## Which crystal to pick among crystals that contain cadmium for a target effective hole mass

We looked for a crystal among 10 crystals that contain cadmium whose effective hole mass is 0.12 mₑ, within 0.03 mₑ, calculating one candidate at a time using WC in GPAW 26.7.0. Be aware that the structures were not relaxed with the same method. The relaxation was done earlier with PBEsol. The band gap of each candidate is known from earlier calculations and listed below.

```
candidate          band gap (eV)
K6ZnCdH10 (I-42m)           3.48
MgCd3Sn4O8 (P3m1)           0.39
MgZn2CdO4 (Pm)              0.75
Zn3Cd3SeS5 (P3m1)           1.11
Cd3Cu2P10 (R3m)             0.84
Cd4Te2SeS (Pmm2)            0.38
Be2CdN2 (P-3m1)             1.28
Zn3CdSeS3 (Pm)              1.47
ZnCd2HgTe4 (Cm)             0.31
Cd2HgS3 (P3m1)              0.31
```

Earlier data on crystals that contain cadmium point the way here. Those with a larger band gap mostly show a larger effective hole mass.

1. A first calculation for Zn3Cd3SeS5 yields an effective hole mass of 0.33 mₑ.
2. The result lies above the target. We therefore moved to a smaller band gap and tried MgZn2CdO4 (0.75 eV), which gives 0.52 mₑ.
3. Here MgZn2CdO4 moved the result away from the target, against expectation from the rule of thumb. The band gap alone does not settle it, and we go on. Since the value is too high, the next candidate should have a smaller band gap. That is ZnCd2HgTe4, at 0.31 eV, and it yields 0.08 mₑ.
4. A linear estimate from the last two results points to a band gap near 0.35 eV. The closest remaining candidate is Cd4Te2SeS, at 0.38 eV, which yields 0.13 mₑ.

This crystal is the one we were looking for, so the search stops here.